### Finding the right work function among films with (010) faces that contain silicon

Which of 13 films with (010) faces that contain silicon has a work function of 3.78 eV, within 0.05 eV? We calculate the work function for one candidate at a time with PBEsol in the unnamed code.

For reference, the following table lists the mean nearest-neighbour distance of each candidate, taken from earlier calculations.

```
candidate         crystal structure                     film  mean nearest-neighbour distance (Å)
CaZrCo4Si4(010)                C2/m                    5.7 Å                                 2.34
TaWSi4(010)                    Cmmm                   11.9 Å                                 2.56
Ni2Pd3PtSi3(010)               Amm2                    5.3 Å                                 2.31
SiGe3SnPb2C(010)               Amm2                   16.6 Å                                 2.35
SiSn2Pb(010)                 P2_1/m                    4.4 Å                                 2.77
Ti2SiC(010)                  Pmc2_1                    4.7 Å                                 2.18
CoNiSiGe(010)                Pmn2_1                   15.8 Å                                 2.29
TaAl2WSi2(010)                    –   8 Å, Al at the surface                                 2.62
Si7C(010)                        Cm                    9.1 Å                                 2.10
NiPtSi2(010)                      –  12 Å, Pt at the surface                                 2.31
TiNi8Si2Ge(010)                   –  10 Å, Ti at the surface                                 2.30
HfCoNiSi2(010)                 C2/m                    7.4 Å                                 2.31
TiSiGe(010)                    Fdd2                    6.5 Å                                 2.58
```

The choice is guided by earlier results for films with (010) faces that contain silicon: those whose mean nearest-neighbour distance is larger mostly have a work function that is smaller. The first candidate is CoNiSiGe(010), with a work function of 4.74 eV. Too high, so a larger mean nearest-neighbour distance is called for. The next choice is TaAl2WSi2(010), at 2.62 Å, and it yields 3.29 eV. The last two results, joined by a straight line, suggest a mean nearest-neighbour distance of about 2.51 Å. The closest remaining match is TaWSi4(010), with 2.56 Å, giving 4.32 eV. A linear estimate from the last two results points to a mean nearest-neighbour distance near 2.59 Å. The nearest remaining candidate is TiSiGe(010), at 2.58 Å, which yields 4.01 eV. Where does this leave the search? Judging by the results and the rule used to choose candidates, the wanted mean nearest-neighbour distance lies between 2.58 Å and 2.62 Å. None of the remaining candidates sits in that window, so the search ends after four runs. The best we found was 4.01 eV for TiSiGe(010).